**Crystals that contain sulfur: a search by band gap**

Goal: a band gap of 1.76 eV, within 0.09 eV. Candidates: 12 crystals that contain sulfur. Method: HSE06@PBE in GPAW 26.7.0, one candidate per run. The structures come from an earlier relaxation with PBEsol.

The table below gives the known mean atomic mass of each candidate.

| candidate | structure | mean atomic mass (u) |
|---|---|---|
| Mg3CdTeS3 | P3m1 | 51.1 |
| Ge3Sn3Te3SeS2 | Cm | 91.7 |
| Y8Te3SO8 | P4/mmm | 62.7 |
| ZnIn2S4 | spinel | 60.5 |
| Zn4SnS6 | Cc | 52.1 |
| Ge5Te3S2 | Cm | 81.0 |
| Mg3ZnSO3 | Amm2 | 27.3 |
| Na2Li2SeS | R3m | 28.5 |
| Al3GaS6 | R-3 | 34.3 |
| CsRbSCl6 | P4/nmm | 51.5 |
| CdHgS2 | P6_3mc | 94.3 |
| Zr2Se3S | C2 | 75.2 |

The rule for crystals that contain sulfur is simple. A higher mean atomic mass mostly comes with a smaller band gap. So mean atomic mass guides the search.

Zn4SnS6 is calculated first. Its band gap is 2.20 eV.

Too high. Next is Y8Te3SO8, whose mean atomic mass is higher (62.7 u). The result is 1.73 eV.

The result meets 1.76 eV. This is the crystal we sought, found after two runs.